Among 10 crystals of space group Pm that contain phosphorus, one with a band gap of 1.641 eV (tolerance 0.100 eV) is sought. Candidates are calculated one after the other with HSE06@PBE in GPAW 26.7.0. The geometries were taken from an earlier relaxation with PBEsol. The mean atomic mass of each candidate is already known and is listed in the following table.

| candidate | mean atomic mass (u) |
|---|---|
| Cs2PNO6 | 40.68 |
| NaLaZnCd3P4 | 68.84 |
| Rb2PNO6 | 31.19 |
| K2PNO6 | 21.92 |
| YAlGa2P4 | 47.40 |
| Na2PNO6 | 18.70 |
| Al2GaInAsP3 | 50.79 |
| Ga5InAs3P3 | 65.09 |
| Al2In4AsP5 | 61.92 |
| AlGa5P6 | 46.79 |

Among crystals of space group Pm that contain phosphorus, a higher mean atomic mass has mostly gone together with a smaller band gap in earlier results. The search uses this as a guide.

1. The first candidate is Al2GaInAsP3, and its band gap comes out as 1.890 eV.
2. This is too high, so a crystal with a higher mean atomic mass is next: Al2In4AsP5, whose mean atomic mass is 61.92 u. It gives 1.827 eV.
3. The result lies above the target. We therefore move to a higher mean atomic mass and calculate Ga5InAs3P3 (65.09 u), which yields 1.630 eV.

Since this is within the tolerance of the target, no further crystals need to be examined.